# Finding the biaxial strain in the (0001) plane that gives Zn3CdS4 (P3m1) a chosen density

At which biaxial strain in the (0001) plane does the density of Zn3CdS4 (P3m1) reach 4.41 g/cm³, within 0.01 g/cm³? Calculations with PBEsol in VASP answer this. Calculations are available only at the following settings: -1, 0, +1 and +2 %.

Our starting point is +2 %, which gives 4.30 g/cm³.

The value so far is too low. Since stretching a crystal usually lowers its density, the next setting should lie on the side this indicates, so we try 0 %. It gives 4.41 g/cm³. With this, the target of 4.41 g/cm³ is met within the tolerance, and the search is complete.